### Mean nearest-neighbour distance as the selection criterion among crystals that contain arsenic

The target was a mean nearest-neighbour distance of 2.44 Å, within 0.01 Å, among 11 crystals that contain arsenic. Calculations used LAK in VASP 6.6.1, one candidate at a time. Each candidate's mean atomic mass was available in advance and is tabulated here.

| candidate | structure | mean atomic mass (u) |
|---|---|---|
| Ga5As4P | I-4m2 | 67.93 |
| In4SbAs3 | P-43m | 100.73 |
| Al3Ga2Sb4As | Cm | 78.24 |
| GaIn4As2N3 | R3m | 72.09 |
| Ga3InAs4 | P-4m2 | 77.96 |
| Al5As4P | I-4m2 | 46.56 |
| OsAs2 | Pnnm | 113.36 |
| CsZnAs | P-6m2 | 91.07 |
| In5As4P | I-4m2 | 90.48 |
| AlIn3As2P2 | Pmm2 | 72.90 |
| Al3As2P | I-4m2 | 43.63 |

Among crystals that contain arsenic, a higher mean atomic mass had mostly gone with a larger mean nearest-neighbour distance in earlier results. The search used this as a guide, within crystals that contain arsenic only.

The search began with OsAs2, which gave 2.48 Å. The result lay above the target. The next candidate, In4SbAs3, had a lower mean atomic mass (100.73 u) and gave 2.73 Å. The rule of thumb failed for In4SbAs3, whose result lay further from the target. The mean atomic mass was therefore not the whole story, and the search proceeded. Since the value exceeded the target, Ga5As4P was chosen for its lower mean atomic mass of 67.93 u. Its result was 2.47 Å. Since the value exceeded the target, Al5As4P was chosen for its lower mean atomic mass of 46.56 u. Its result was 2.46 Å. Too high. A lower mean atomic mass was sought, and Al3As2P, at 43.63 u, gave 2.44 Å. It matched 2.44 Å within the tolerance, which identified it as the crystal looked for. The search took five runs.